The target was a mean nearest-neighbour distance of 2.6339 Å, within 0.0010 Å, for InSe (P6_3/mmc), to be reached by choosing the biaxial strain in the (0001) plane. The calculations were done with LDA in the unnamed code. Only -0.8, 0, +0.8 and +1.6 % were available as settings for the runs.

The first run, at 0 %, gave 2.6195 Å. The value so far was too low. Since stretching a crystal usually moves its atoms apart, the next run used +1.6 %, which gave 2.6335 Å. This met the target within the tolerance. In all, two runs were made.